Finding the share of W replaced by Nb that gives W4TeSe4S3 (Cm) a chosen lattice parameter b

We want to find the share of W replaced by Nb at which W4TeSe4S3 (Cm) has a lattice parameter b of 3.32 Å, give or take 0.01 Å. To find it, we run r2SCAN+D3(BJ) calculations in VASP. The available settings are limited to 0, 25, 50, 75 and 100 %.

The first run, at 100 %, gives 3.44 Å.

The first run already used a setting at one end of the range, and its result came out too high. That leaves only the settings on one side, so the next run uses 75 %, which gives 3.41 Å.

Still short of the target, though closer. Going further, to 50 %, we obtain 3.37 Å.

A straight line through the last two runs reaches the target at about 19 %. The nearest setting available is 25 %, which gives 3.32 Å.

The result falls within the tolerance, so the search is finished after four runs.